The search concerned 11 crystals that contain oxygen. An effective electron mass of 0.410 mₑ, with a tolerance of 0.030 mₑ, was to be found, and the candidates were calculated one at a time at the WC level with Quantum ESPRESSO. Structural relaxation had been performed with PBE before the calculations reported here. For each candidate, the minimum direct gap was determined in earlier calculations. These values are listed in the following table.

| candidate | structure | minimum direct gap (eV) |
|---|---|---|
| HfAl2PbO6 | Imm2 | 3.3 |
| KZr2BiO6 | C2/m | 3.1 |
| MgZnO2 | P3m1 | 1.4 |
| ZrTi3O8 | C222 | 2.2 |
| Ba2TiSnO6 | Fm-3m | 2.7 |
| Ba2TiPbO6 | Fm-3m | 1.3 |
| HfSi2SnO8 | I-4m2 | 2.5 |
| Ba2HfTiO6 | Fm-3m | 2.4 |
| SiGeSn2O8 | Cmm2 | 1.1 |
| La2ScAlO6 | P4/mmm | 2.9 |
| Ba2TiSnO6 | Amm2 | 2.3 |

Among crystals that contain oxygen, a larger minimum direct gap has mostly been found together with a larger effective electron mass in earlier results. The choice of the next candidate is guided by this.

A first calculation for La2ScAlO6 gave 0.552 mₑ.

A result above the target was obtained, so HfSi2SnO8 was selected, having a smaller minimum direct gap of 2.5 eV. The calculation gave 0.407 mₑ.

This crystal is therefore the one that was sought, and the search is ended.